**Choosing from crystals that contain oxygen on the basis of band gap**

Among 12 crystals that contain oxygen, one is sought whose band gap lies within 0.300 eV of 3.998 eV. The band gap is obtained candidate by candidate from HSE06 calculations in VASP. The geometries were taken from an earlier relaxation with LDA. The candidates and their known mean atomic masses are listed here.

| candidate | structure | mean atomic mass (u) |
|---|---|---|
| ZnCdO2 | P-4m2 | 52.45 |
| SiGeO4 | F-43m | 27.45 |
| ReBiO4 | Cmcm | 76.53 |
| Ba2HfTiO6 | P4/mmm | 59.70 |
| Si2CO6 | C222 | 18.24 |
| Si3GeO8 | C2 | 23.74 |
| Bi2O3 | Pn-3m | 93.19 |
| TiSiO4 | Cmmm | 23.32 |
| Ba2HfSi2O8 | P4bm | 49.02 |
| Li8TiO6 | P6_3cm | 13.29 |
| SrCaTi2O6 | I-42m | 31.94 |
| ScTaO4 | P-4m2 | 48.32 |

Among crystals that contain oxygen, a higher mean atomic mass has mostly gone with a smaller band gap in earlier results, and the choice is guided by this. For Bi2O3, the first candidate, the band gap comes out at 0.000 eV. The result falls short of the target. The next candidate is therefore Ba2HfTiO6, whose mean atomic mass is lower at 59.70 u, and it yields 3.375 eV. From the last two results, a linear estimate suggests a mean atomic mass of about 53.52 u. The remaining candidate nearest to this is ZnCdO2 (52.45 u), giving 1.473 eV. The value for ZnCdO2 departs from the target rather than approaching it, so the mean atomic mass is only a partial guide. With the result below the target, SiGeO4 follows, having a mean atomic mass of 27.45 u, which is lower. Its result is 6.416 eV. A linear estimate from the last two results places the target near a mean atomic mass of 39.68 u. The closest remaining candidate is SrCaTi2O6, at 31.94 u, which yields 3.799 eV. As the value meets the target of 3.998 eV within the tolerance, the search ends with this crystal.